## Search over share of Si replaced by Sb for a target distance to the site's neighbours of Fe11Si5 (Pm-3m)

Wanted is the share of Si replaced by Sb at which the distance to the site's neighbours of Fe11Si5 (Pm-3m) comes to 2.4264 Å, give or take 0.0090 Å. The answer comes from calculations with r2SCAN in the unnamed plane-wave code. The available settings are limited to 0, 5, 10 and 20 %.

The first run, at 10 %, gives 2.5230 Å. The result lies above the target. The direction is not yet known from a single run. A second run at 20 % gives 2.6099 Å.

That moved away from the target. So the search turns to the other side, at 5 %, which gives 2.5200 Å. That moved toward the target but stopped short. A run further on, at 0 %, gives 2.4241 Å. With 2.4241 Å at 0 %, the target of 2.4264 Å is met.